To find a crystal among 11 films with (100) faces with an ionisation energy of 5.828 eV (within 0.070 eV), candidates were calculated one after another at the r2SCAN level using VASP.

From earlier calculations, the band gap is available for all candidates. These values are listed below.

| candidate | crystal structure | film | band gap (eV) |
|---|---|---|---|
| MgZn4S5(100) | Imm2 | 3.8 Å | 3.514 |
| NaNO2(100) | Imm2 | 3.5 Å | 3.231 |
| GeO2(100) | rutile | 4.4 Å | 3.250 |
| CsAuBr3(100) | I4/mmm | 15.3 Å | 1.165 |
| Si2Ge3Sn(100) | I-4m2 | 6.1 Å, H-capped | 1.264 |
| PbSbS2Br(100) | C2/m | 20.5 Å | 0.901 |
| Mg5ZnO6(100) | C2/m | 12.7 Å | 3.825 |
| SiGe3(100) | C2/m | 13.0 Å, H-capped | 1.003 |
| SrBiIO2(100) | Cmcm | 8.8 Å | 1.356 |
| NaCuSe(100) | P4/nmm | 10.1 Å | 0.518 |
| CsCSN(100) | Pnma | 15.9 Å | 4.844 |

For films with (100) faces, earlier results indicate that the ionisation energy is mostly higher where the band gap is larger. We use this to guide the choice.

The search starts with PbSbS2Br(100), which yields an ionisation energy of 5.208 eV. With the result below the target, we turned to SrBiIO2(100), whose band gap of 1.356 eV is larger, and found 5.746 eV. Since the result falls short of the target, we moved to a larger band gap and calculated NaNO2(100) (3.231 eV), obtaining 6.065 eV. The search therefore concludes without finding a suitable crystal. According to the guiding rule and the values obtained so far, the band gap of the wanted crystal should lie between 1.356 eV and 3.231 eV, but every untried candidate lies outside this window. The nearest value, 5.746 eV, was found for SrBiIO2(100).